For SnCO4 (I-4), we searched for the biaxial strain in the (001) plane at which the strain normal to the plane equals -3.8 % to within 0.4 %, using PET-OMAD-S as implemented in UPET. Runs could be performed only at -2.4, -1.2, +1.2 and +2.4 %.

At +1.2 %, the first calculation yields -1.9 %. Our value is too high. We know that a crystal that is stretched in a plane usually gets thinner across it, so the next setting to try is +2.4 %, and it yields -3.9 %.

The result falls within the tolerance, which completes the search after two runs. If one interpolates between the runs, -3.8 % is reached exactly at roughly +2.34 %.